# Setting the pressure so that Ti (hcp) has the required volume per atom

The volume per atom of Ti (hcp) is to be brought to 15.6 Å³, within 0.1 Å³, by choosing the pressure. Each run is an LDA calculation in SIESTA 5.4.2. The available settings are 0, 5, 10 and 15 GPa. Runs cannot be performed anywhere else.

We start at 10 GPa and obtain 15.1 Å³. The value so far is too low. Since pressure lowers the volume per atom, the next setting to try is 0 GPa, which gives 16.2 Å³. Linearly, the target would lie at about 5.5 GPa. The closest setting available is 5 GPa. It gives 15.6 Å³. This is within the tolerance of the target, so the search ends here.